Calculations with PBEsol in Quantum ESPRESSO were used to find at which biaxial strain in the (0001) plane the volume per atom of Ba4Nb2O9 (P6_3/m) came to 17.710 Å³, within 0.020 Å³. At no setting other than 0, +0.8, +1.6 and +2.4 % was a run possible.

The first run, at 0 %, gave 17.470 Å³.
The result up to this point was too low. Because stretching a crystal usually gives it more volume, the setting was changed to +1.6 %. This gave 17.711 Å³.
With this value inside the tolerance, the search was complete after two runs.